Sought is the strain along [1-100] under uniaxial stress that brings the density of TiSiC2 (P3m1) to 3.475 g/cm³, to within 0.006 g/cm³, as calculated with r2SCAN in VASP 6.6.1. The setting must be one of 0, +1.5, +3 and +4.5 %, as no other runs are possible.

A first calculation at +4.5 % yields 3.463 g/cm³. The value so far is too low. Since stretching a crystal usually lowers its density, the next setting is +3 %, which gives 3.491 g/cm³. Neither +3 % nor +4.5 % gives a result within the tolerance, although the target of 3.475 g/cm³ lies between them and no setting exists in between. The nearer one is +4.5 %, which gives 3.463 g/cm³. Interpolating linearly, the target would be reached at about +3.9 %.